## Matching a wanted mean nearest-neighbour distance across crystals that contain antimony

We search 11 crystals that contain antimony for a mean nearest-neighbour distance of 2.29 Å, allowing 0.03 Å. One candidate at a time is calculated with PBE in Quantum ESPRESSO. The following table gives the known mean atomic mass for every candidate.

```
candidate     structure  mean atomic mass (u)
B2SbAs            P-4m2                  54.6
TaSbO5             Amm2                  54.7
HgSb2O6           P-31m                  60.0
CuSbF4             R-3m                  43.5
PdPtBiSb           P3m1                 158.1
Al7SbAs3P3           P1                  44.9
AlGa3Sb3P            Cm                  79.1
Al4Sb3N           P-43m                  60.9
AlSb        zinc blende                  74.4
SbAs2Te2S         P-3m1                  93.1
Ga5Sb2As3           R3m                  81.7
```

Earlier results for crystals that contain antimony show that those with a higher mean atomic mass mostly have a larger mean nearest-neighbour distance. This guides the choice of the next candidate.

The calculation for HgSb2O6, the first candidate, gives 2.07 Å.

Below the target: the next choice is Ga5Sb2As3, with a higher mean atomic mass of 81.7 u, giving 2.53 Å.

A straight line through the last two results puts the target at a mean atomic mass of about 70.4 u. Of the remaining candidates, AlSb comes nearest, at 74.4 u, and gives 2.69 Å.

For AlSb, the result lies further from the target than before. This shows that the mean atomic mass does not determine everything. As the result is too high, Al4Sb3N is calculated next, its mean atomic mass of 60.9 u being lower. It yields 2.26 Å.

Its value matches the target of 2.29 Å within the tolerance, so this is the crystal we were looking for.